## The effective hole mass of WMo3Se2S6 (Cm) as a function of pressure

We want to find the pressure at which the effective hole mass of WMo3Se2S6 (Cm) comes to 0.736 mₑ, to within 0.010 mₑ, and use PBE+D3(BJ) calculations in VASP 6.6.1 for this purpose. The calculations can only be run at the following settings: 0, 2, 4 and 6 GPa.

At 0 GPa, the starting point, the result is 0.774 mₑ. Since the first run, made at the end of the range, gave a value that was too high, every setting that could lower it lies on the same side. We take 4 GPa next and find 0.647 mₑ. A straight line through the last two runs reaches the target at about 1.2 GPa. The nearest setting available is 2 GPa, which gives 0.700 mₑ. At this point the target of 0.736 mₑ is bracketed by the neighbouring settings 0 GPa and 2 GPa, yet both results still miss the tolerance. The closest result belongs to 2 GPa, namely 0.700 mₑ. If we join the two results by a straight line, it crosses the target at about 1.0 GPa.